## Si3Ge3Sn2 (Cm): reaching a target mean nearest-neighbour distance by varying the biaxial strain in the (100) plane

The mean nearest-neighbour distance of Si3Ge3Sn2 (Cm) depends on the biaxial strain in the (100) plane. Which biaxial strain in the (100) plane gives 2.4346 Å, within 0.0020 Å? PBEsol calculations in GPAW are used to find out. Runs are available only at -1.6, -0.8, 0, +0.8 and +1.6 %.

The first run is at +1.6 %. It gives 2.4570 Å. So far the value is too high. The search moves to +0.8 % because stretching a crystal usually moves its atoms apart. Result: 2.4485 Å. The last two runs, joined by a straight line, point to about -0.51 %. The closest available setting is -0.8 %, which gives 2.4291 Å. A straight line through the last two runs reaches the target at about -0.35 %. The nearest setting available is 0 %. It gives 2.4389 Å. The search ends without a match. -0.8 % and 0 % are neighbours, and 2.4346 Å falls between their results. Neither is close enough. Closest: 0 % at 2.4389 Å. Linear interpolation puts the target near -0.35 %.

Runs, in the order made:

```json
[
  {"strain (%)": 1.6, "mean nearest-neighbour distance (Å)": 2.4570},
  {"strain (%)": 0.8, "mean nearest-neighbour distance (Å)": 2.4485},
  {"strain (%)": -0.8, "mean nearest-neighbour distance (Å)": 2.4291},
  {"strain (%)": 0, "mean nearest-neighbour distance (Å)": 2.4389}
]
```